Zn3CdS4 (P3m1): biaxial strain in the (0001) plane required for a target volume per atom

At which biaxial strain in the (0001) plane does the volume per atom of Zn3CdS4 (P3m1) come to 21.52 Å³, within 0.07 Å³? This is determined with Stillinger-Weber in LAMMPS. Computations were restricted to -1.5, 0, +1.5 and +3 %.

A first run at 0 % gives 20.96 Å³. As stretching a crystal usually gives it more volume and the result so far is too low, the search moves to +1.5 %, giving 21.31 Å³. A straight line through the last two runs reaches the target at about +2.4 %. The nearest available setting, +3 %, gives 21.65 Å³. No setting meets the tolerance. The target 21.52 Å³ lies between the results for the neighbouring settings +1.5 % and +3 %, and neither is close enough. The closest is +3 %, with 21.65 Å³. Linear interpolation reaches the target at about +2.4 %.